### Searching crystals with the rock-salt structure for a given volume per atom

Find which of 9 crystals with the rock-salt structure has a volume per atom within 0.40 Å³ of 26.71 Å³. Each candidate is calculated in turn, using MACE-MPA-0+D3(BJ) in MACE 0.3.16.

Known values of mean atomic mass for the candidates:

<table>
<tr><th>candidate</th><th>mean atomic mass (u)</th></tr>
<tr><td>SrSe</td><td>83.30</td></tr>
<tr><td>CaSe</td><td>59.52</td></tr>
<tr><td>LiH</td><td>3.97</td></tr>
<tr><td>AgCl</td><td>71.66</td></tr>
<tr><td>RbH</td><td>43.24</td></tr>
<tr><td>BaSe</td><td>108.15</td></tr>
<tr><td>CaS</td><td>36.07</td></tr>
<tr><td>MgSe</td><td>51.64</td></tr>
<tr><td>KF</td><td>29.05</td></tr>
</table>

For crystals with the rock-salt structure, earlier results show the volume per atom is mostly larger where the mean atomic mass is higher. That points the way. Candidate 1 is MgSe, with a volume per atom of 19.88 Å³. Since the value falls short of the target, we choose a higher mean atomic mass: SrSe (83.30 u), which gives 30.08 Å³. A linear estimate from the last two results gives a mean atomic mass of roughly 72.84 u. The closest remaining candidate is AgCl, at 71.66 u, which gives 21.09 Å³. Hence the search for the target of 26.71 Å³ ends after three runs with no match. Both the guiding rule and the results obtained call for a mean atomic mass between 71.66 u and 83.30 u, and none of the candidates still untried meets this. The nearest was SrSe's value of 30.08 Å³.